So, for VMoN2 (P-6m2): which thickness of a film with (11-20) faces brings its density of states near the Fermi level to 0.71 states/eV per atom, to within 0.01 states/eV per atom? We'll work it out with LDA, using CP2K. For the structures, we started from ones relaxed with PBE. We can only run it at 4.2, 5.6, 7.1 and 8.5 Å, so those are the settings to pick from.

Our first run is at 8.5 Å, and it comes out at 0.47 states/eV per atom. Too low on the first try, and that was at the end of the range, so there is nothing further in that direction. We go to 7.1 Å, which comes out at 0.58 states/eV per atom.

Good direction, so we keep going to 5.6 Å, which gives 0.71 states/eV per atom. So we're within the tolerance, and that ends the search.